Which biaxial strain in its plane gives the wanted mean nearest-neighbour distance for ZrHfTe2Se2 (single layer)

The mean nearest-neighbour distance of ZrHfTe2Se2 (single layer) should come to 2.763 Å, within 0.002 Å. The question is which biaxial strain in its plane achieves this. Runs with PET-OMat-S in UPET are used to find out. Only 0, +1.2, +2.4 and +3.6 % can be used. Other settings are not available for runs.

A first calculation at 0 % gives 2.758 Å.

The value so far is too low. It is known that stretching a crystal usually moves its atoms apart. The next setting is therefore +1.2 %. It gives 2.766 Å.

The search ends without a match. The results for 0 % and +1.2 % bracket 2.763 Å. No setting lies between them. Neither is close enough. The best is +1.2 %, which gives 2.766 Å. A line through both results crosses the target near +0.7 %.